## Screening crystals of three elements by minimum direct gap

Which of the 11 crystals of three elements reaches a minimum direct gap of 1.003 eV, within 0.100 eV, follows from calculations with PBEsol in the unnamed plane-wave code, run for one candidate at a time. The table below lists the formation energy for each candidate, taken from earlier calculations.

| candidate | structure | formation energy (eV/atom) |
|---|---|---|
| BaZrS3 | Pnma | -1.914 |
| SnCO4 | P2 | -1.221 |
| CaPtO3 | Cmcm | -1.680 |
| ScInS2 | P6_3/mmc | -1.361 |
| Sc2Si2O7 | C2/m | -3.247 |
| Si3GeO8 | C2/m | -2.509 |
| SiGeO4 | C2/m | -2.161 |
| Al5In3Sb8 | Cm | -0.095 |
| Si5Ge6Pb | C2 | 0.091 |
| BaSnS2 | P2_1/c | -1.361 |
| TiSnO4 | I-4m2 | -2.360 |

Earlier results for crystals of three elements show that those with a higher formation energy mostly have a smaller minimum direct gap. This guides the choice of candidates.

The first candidate is Si3GeO8. Its minimum direct gap is 3.863 eV. That is too high, so the next candidate has a higher formation energy: Al5In3Sb8, with a formation energy of -0.095 eV/atom. It gives 0.685 eV. Too low. A candidate with a lower formation energy follows, namely SnCO4 at -1.221 eV/atom, and yields 1.791 eV. The search ends without a match. The results so far and the rule that guides the search place the wanted crystal at a formation energy between -1.221 eV/atom and -0.095 eV/atom, but no untried candidate falls in that range. The closest result belongs to Al5In3Sb8, at 0.685 eV.